Goal: find, among 8 crystals that contain antimony, a crystal whose minimum direct gap is within 0.05 eV of 0.70 eV. The minimum direct gap of each candidate is calculated separately with PBE+D3 in VASP.

The table below lists the mean nearest-neighbour distance of every candidate, taken from earlier calculations.

| candidate | structure | mean nearest-neighbour distance (Å) |
|---|---|---|
| Al2SbP | P-4m2 | 2.479 |
| Mg3Sb2 | Pn-3m | 2.856 |
| B2SbP | R3m | 2.030 |
| Sb2TeSe2 | R3m | 2.922 |
| AlSb | zinc blende | 2.683 |
| Sb2Se3 | Pnma | 2.685 |
| SbO2 | C2/c | 2.018 |
| AlIn2SbP2 | Imm2 | 2.540 |

Among crystals that contain antimony, a larger mean nearest-neighbour distance has mostly gone with a smaller minimum direct gap in earlier results, and the search uses this as a guide. The search begins with AlSb, which gives 1.39 eV. That is too high, so a crystal with a larger mean nearest-neighbour distance comes next: Sb2TeSe2, with a mean nearest-neighbour distance of 2.922 Å. It gives 0.35 eV. The last two results, on a straight line, place the target near a mean nearest-neighbour distance of 2.842 Å. We take Mg3Sb2, the closest of the rest at 2.856 Å, and obtain 0.42 eV. To bring the value up, Sb2Se3 is chosen for its smaller mean nearest-neighbour distance of 2.685 Å. It yields 0.80 eV. No untried candidate has a mean nearest-neighbour distance between 2.685 Å and 2.856 Å, the range that the results and the search rule point to. The search therefore ends without a result after four runs. The closest computed value was Sb2Se3's, 0.80 eV.